## Searching crystals that contain calcium for a target bulk modulus

The question here is which of the 11 crystals that contain calcium comes to a bulk modulus of 59.99 GPa, to within 6.00 GPa. Calculations are done one candidate at a time, with r2SCAN in the unnamed code. Values of volume per atom from earlier calculations are listed for every candidate below.

```
candidate             volume per atom (Å³)
SrCa2F6 (P-3m1)                      14.32
Ca6SiGeN2 (Fm-3m)                    21.94
CaAg (CsCl type)                     25.03
CaAl2Ga2 (P-3m1)                     22.35
BaCaNb2O6 (P4/mmm)                   13.27
CaHf2PbO6 (P4/mmm)                   13.85
BaSr2CaSb2O (I4mm)                   31.35
CaMg2Hg3O6 (C2/m)                    14.51
Ca2Ge (antifluorite)                 30.75
Ba2SrCaLi4Bi4 (C2/m)                 30.43
CaMgHf2P4 (P4/mmm)                   19.32
```

Earlier results for crystals that contain calcium show that those with a larger volume per atom mostly have a lower bulk modulus, and this guided the choice of candidates.

A first calculation for Ca2Ge returns 38.13 GPa.

As the result falls short of the target, the next candidate has a smaller volume per atom. Ba2SrCaLi4Bi4 (30.43 Å³) yields 30.95 GPa.

Against expectation, Ba2SrCaLi4Bi4 took the result away from the target. Clearly more than volume per atom is involved. The search proceeds with the remaining candidates. With the result too low, the next choice is CaAl2Ga2, which has a smaller volume per atom (22.35 Å³). The calculation gives 51.21 GPa.

Draw a straight line through the last two results. It reaches the target near a volume per atom of 18.85 Å³. The closest remaining candidate is CaMgHf2P4 (19.32 Å³), and it gives 103.46 GPa.

On a linear estimate the target corresponds to a volume per atom of about 21.84 Å³. Among those left, Ca6SiGeN2 lies closest with 21.94 Å³. Its result is 61.55 GPa.

That matches 59.99 GPa closely enough, so the search stops after five runs.